The question is which share of Al replaced by B brings the lattice parameter c of Al5InN6 (Cm) to 7.31 Å, within 0.07 Å. Runs with PBEsol in Quantum ESPRESSO 7.5 are used to find it. Runs could be carried out at 0, 20, 60, 80 and 100 % and at no other setting.

The initial setting is 60 %. It gives 6.82 Å. The first value falls below the target. A second run at 80 % is needed to find the direction, and it gives 6.67 Å. The change led away from the target. Reversing direction, the next run is at 20 %. It gives 7.30 Å. This result lies within the tolerance, so the search ends here.